Using MACE and MACE-MPA-0, we look for the biaxial strain in the (001) plane at which the calculated density of Sc2Ni3Ru3C2 (P-4m2) equals 7.630 g/cm³, allowing a deviation of 0.020 g/cm³. The calculations in this exercise can only be run at the following settings: -2, -1, 0, +1 and +2 %.

At 0 %, where we start, the calculation gives 7.810 g/cm³. Our current result is too high, and we know that stretching a crystal usually lowers its density. This tells us which side of the range to search, and the next run, with +2 %, gives 7.617 g/cm³.

Since the value now falls within the tolerance, no further runs are needed, and the search finishes after two runs. An interpolation between the runs places the exact value of 7.630 g/cm³ at about +1.87 %.